Search among crystals of four elements for a target effective hole mass

We search 12 crystals of four elements for an effective hole mass of 0.96 mₑ, within 0.03 mₑ. Each candidate is calculated in turn with PW91 in FLEUR. Structures were taken from an earlier relaxation with PBE.

For each candidate, the band gap from earlier calculations is shown in the table.

| candidate | structure | band gap (eV) |
|---|---|---|
| YScAl2N4 | Pmm2 | 0.9 |
| Cd4TeSeS2 | Pm | 0.3 |
| Sc2Al3In3N8 | Cmm2 | 1.6 |
| SrLi4S2Br2 | P4/mmm | 2.7 |
| BaLaGaO4 | I4mm | 3.1 |
| ZnPbTeSe | R3m | 0.3 |
| Ti2Pt2SiGe | R3m | 0.9 |
| Y2Sc2InN5 | R3m | 0.6 |
| YSc2InN4 | R3m | 0.8 |
| AlGa2As2P | P3m1 | 0.7 |
| ScBiTeO2 | I4mm | 0.6 |
| ScBiSeO2 | I4mm | 1.3 |

Earlier results for crystals of four elements show that those with a larger band gap mostly have a larger effective hole mass. This guides the choice.

The first candidate is BaLaGaO4. Its effective hole mass comes out at 1.60 mₑ. The result exceeds the target. We move to ScBiSeO2, with a smaller band gap of 1.3 eV, and get 0.47 mₑ. Too low. Next is SrLi4S2Br2, whose band gap is larger at 2.7 eV. The result is 0.96 mₑ. This crystal is the one that was looked for.